# Matching a required elastic constant C11 within a set of crystals that contain silicon

Search over 13 crystals that contain silicon for an elastic constant C11 of 316 GPa, to within 10 GPa. Calculations: PET-MAD-S 1.6+D3(BJ) in UPET 0.3.1, one crystal at a time. Volume per atom for each candidate, from earlier calculations:

| candidate | structure | volume per atom (Å³) |
|---|---|---|
| SiC | zinc blende | 10.24 |
| SiSnSe3S | P3m1 | 22.75 |
| SiGe5N8 | F-43m | 9.49 |
| SnSiO4 | P-42_1m | 9.75 |
| Hf3Si3N8 | P-6 | 13.27 |
| HfSiC2 | P6_3mc | 12.98 |
| CdAg2SiTe4 | I-42m | 31.01 |
| Si3C3N8 | R-3m | 6.78 |
| Zr3Si3N8 | R-3m | 10.79 |
| ZnSiPbSe4 | I-4 | 28.48 |
| Ti2PdPtSiGe | P-4m2 | 16.79 |
| Zr3Si3N8 | P-6 | 13.34 |
| ZnSiN2 | R3m | 10.32 |

Within crystals that contain silicon, earlier results suggest that a larger volume per atom mostly means a lower elastic constant C11. Candidates picked with that in mind.

First candidate: CdAg2SiTe4, elastic constant C11 57 GPa. Too low, so next a crystal with a smaller volume per atom: Ti2PdPtSiGe (volume per atom 16.79 Å³), which gives 256 GPa. Linear estimate from the last two results: target near a volume per atom of 12.50 Å³. Closest remaining candidate is HfSiC2 (12.98 Å³). Result: 288 GPa. The last two results, joined by a straight line, meet the target at a volume per atom of about 9.65 Å³. Of the remaining crystals, SnSiO4 (9.75 Å³) is closest. It gives 319 GPa. Match found: this is the crystal that was looked for. Search closed.